Which pressure puts the mean nearest-neighbour distance of Ag2I3 (R-3c) at 2.941 Å, within 0.003 Å? Calculations with PET-MAD-S 1.6 in UPET settle it. Runs are only available at 0, 1.5, 3 and 4.5 GPa.

The first run, at 0 GPa, gives 2.967 Å.
Since pressure usually brings the atoms closer together and the value so far is too high, 3 GPa is the next setting to try. It gives 2.923 Å.
The last two runs, joined by a straight line, put the target near 1.8 GPa. The closest available, 1.5 GPa, gives 2.941 Å.
This is within the tolerance, and the search is done.